This section asks one question. What biaxial strain in the (001) plane gives YAs (rock salt) a mean nearest-neighbour distance of 2.8666 Å, within 0.0070 Å? Runs with r2SCAN in the unnamed plane-wave code settle it. We can compute results at -4.5, -3, -1.5 and 0 %, and at no other setting.

At -3 %, the first run yields 2.8252 Å.

A value that is too low calls for a change of setting. Since stretching a crystal usually moves its atoms apart, the change went toward 0 %. This gave 2.9124 Å.

A linear estimate from the last two runs points to about -1.6 %. We run the closest setting, -1.5 %, and get 2.8689 Å.

The result lies within the tolerance. No further runs are needed.